# Search among crystals that contain titanium for a target maximum zone-centre phonon frequency without LO shift

The question is which of 15 crystals that contain titanium has a maximum zone-centre phonon frequency without LO shift of 330 cm⁻¹, within 20 cm⁻¹. The maximum zone-centre phonon frequency without LO shift is calculated for one candidate at a time with PET-OMat-S in UPET 0.3.1. The table below gives the known mean atomic mass of every candidate.

```
candidate                 mean atomic mass (u)
Ti2TaVSi4 (Pmm2)                            55
Ti4MoN3 (P6_3/mmc)                          41
TiNbWN3 (Imm2)                              61
TiTaCo2 (P4/mmm)                            87
TiVMn2O6 (R3)                               30
TiCoNiMo (F-43m)                            65
Ti2TaPt3Rh6 (Pmm2)                         123
TiAl2Rh (R-3m)                              51
Ti2AlGa (Pmmm)                              48
Ti2GaMo (P4/mmm)                            65
Zr2TiN3 (Immm)                              45
La2Ti2O7 (Fd-3m)                            44
Ti3AlRu2 (P4/mmm)                           62
YTiO3 (cubic perovskite)                    37
ZrTi2TaSi4 (Pm)                             60
```

For crystals that contain titanium, earlier results indicate that the maximum zone-centre phonon frequency without LO shift is mostly lower when the mean atomic mass is higher. This trend was applied when selecting candidates.

1. A first calculation for Ti2TaVSi4 yields 393 cm⁻¹.
2. Too high a value is found, so the search moves to a higher mean atomic mass. For TiCoNiMo, with 65 u, 234 cm⁻¹ is obtained.
3. Following a straight line through the last two results, a mean atomic mass of about 59 u should fit. ZrTi2TaSi4, with 60 u, is the nearest remaining and gives 432 cm⁻¹.
4. Since the value is too high, a higher mean atomic mass is looked for. Ti3AlRu2 (62 u) is chosen and gives 329 cm⁻¹.

The search is complete at this point. The crystal sought is this one, found after four runs.